The task here is to find the pressure at which the density of MnCoS (half-Heusler) comes to 6.427 g/cm³, within 0.010 g/cm³. We answer it by calculation with PBEsol in Quantum ESPRESSO 7.5. Calculations are available only at the following settings: 0, 1.5, 3 and 6 GPa.

A first calculation at 0 GPa yields 6.345 g/cm³. The value so far is too low. Since pressure raises the density, the next setting lies on the side that corrects this, and it is 3 GPa. It gives 6.459 g/cm³. A straight line through the last two runs reaches the target at about 2.2 GPa. The nearest setting available is 1.5 GPa, which gives 6.406 g/cm³. The available settings do not allow the target of 6.427 g/cm³ to be met within the tolerance. The two neighbouring settings 1.5 GPa and 3 GPa bracket it, and 1.5 GPa comes nearer, with 6.406 g/cm³. A straight line between their results meets the target at about 2.1 GPa.